Finding the biaxial strain in the (0001) plane that gives MgZnO2 (R-3m) a chosen band gap

The question is which biaxial strain in the (0001) plane brings the band gap of MgZnO2 (R-3m) to 2.04 eV, within 0.01 eV. Runs with PBE in Quantum ESPRESSO are used to find it. The calculations are available only at the following settings: 0, +0.75, +1.5 and +2.25 %.

The search begins at 0 %, which gives 2.11 eV. The first run was made at an extreme setting. Its result was too high. This left only the settings on one side as candidates. The next choice was +0.75 %, which gave 2.07 eV.

A straight line through the last two runs reaches the target at about +1.31 %. The nearest available setting is +1.5 %, which gives 2.04 eV. With 2.04 eV at +1.5 %, the target is reached. This took three runs.